### The share of Mo replaced by W at which MoTe2 (single layer) attains a prescribed ionisation energy

This section determines, by calculation with LAK in VASP, the share of Mo replaced by W that gives MoTe2 (single layer) an ionisation energy of 4.842 eV to within 0.010 eV. The geometries on which these values rest were obtained by relaxation with PBEsol. At settings other than 0, 33.3, 66.7 and 100 %, no runs could be done.

A first run is made at 100 %. It gives 4.626 eV. Since the search began at an end of the range and the result there is too low, only one side of the range is left to examine. The calculation at 66.7 % gives 4.698 eV. Drawing a straight line through the two most recent results gives an estimate of about 0 %. At the nearest available setting, 0 %, the value is 4.845 eV. This result is close enough to the target of 4.842 eV, so the search stops here, after three runs in total.

For reference, the complete sequence of runs is given below.

\begin{tabular}{lr}
\hline
share replaced (\%) & ionisation energy (eV) \\
\hline
100 & 4.626 \\
66.7 & 4.698 \\
0 & 4.845 \\
\hline
\end{tabular}